This memo describes a search for the strain along [1-100] under uniaxial stress at which MoN (NiAs type) has a density of 9.156 g/cm³, with a tolerance of 0.010 g/cm³. The calculations use PBE in Quantum ESPRESSO. Only the following settings can be evaluated: -1.5, 0, +1.5 and +3 %.

The search begins at 0 %, which gives 9.089 g/cm³. The value so far is too low. Since stretching a crystal usually lowers its density, the next run uses −1.5 %, which gives 9.160 g/cm³. This satisfies the tolerance, and the search is concluded.